Which of 13 crystals of space group P3m1 has a bulk modulus of 59.9 GPa, within 4.0 GPa? The bulk modulus is calculated with PET-OMAD-S in UPET 0.3.1 for one candidate at a time.

The table below summarises the volume per atom of the candidates, known from earlier calculations.

| candidate | volume per atom (Å³) |
|---|---|
| NbGaC2 | 13.359 |
| ZnCdTeSe | 28.088 |
| Ga2SbAs | 25.562 |
| PdPtSnBi | 21.105 |
| YInN2 | 16.578 |
| MgCd2Te3 | 33.949 |
| BeCd2Te2Se | 28.181 |
| Al2Ga3InN6 | 11.728 |
| InBP2 | 17.605 |
| AlGa2SbAs2 | 24.655 |
| GaInBAs3 | 21.305 |
| InCuAu2Sn | 19.370 |
| Al2InAs3 | 24.596 |

The choice is guided by earlier results for crystals of space group P3m1: in these, a larger volume per atom mostly comes with a lower bulk modulus.

1. The search starts with PdPtSnBi, which gives 112.5 GPa.
2. Since the result is too high, the next candidate has a larger volume per atom. This is BeCd2Te2Se, at 28.181 Å³, and it gives 45.9 GPa.
3. Taking a straight line through the last two results, a volume per atom of about 26.694 Å³ should meet the target. This makes Ga2SbAs, at 25.562 Å³, the next choice, and it gives 51.9 GPa.
4. A straight line through the last two results puts the target at a volume per atom of about 22.070 Å³. Of those left, GaInBAs3 comes nearest (21.305 Å³), and it gives 70.6 GPa.
5. By a linear estimate from the last two results, the target corresponds to a volume per atom of about 23.741 Å³. The closest remaining candidate, Al2InAs3 at 24.596 Å³, gives 62.0 GPa.

Since this is within the tolerance of the target value, this crystal is the one that was looked for, found after five runs.